Finding the pressure that gives H3C8N2O2 (P2_1) the change in volume per atom I want

The aim is to locate the pressure for which the change in volume per atom of H3C8N2O2 (P2_1) comes to -7.2 % within 0.5 %, using r2SCAN+D3(BJ) in the unnamed plane-wave code. The choice is restricted to 1.5, 3, 4.5 and 6 GPa, since those are the only settings at which runs can be made.

At 4.5 GPa, the first result is -15.3 %. That is too low, and since a single run does not show which way to go, a second run was made at 1.5 GPa, giving -7.5 %. That meets the target within the tolerance, so we can stop here.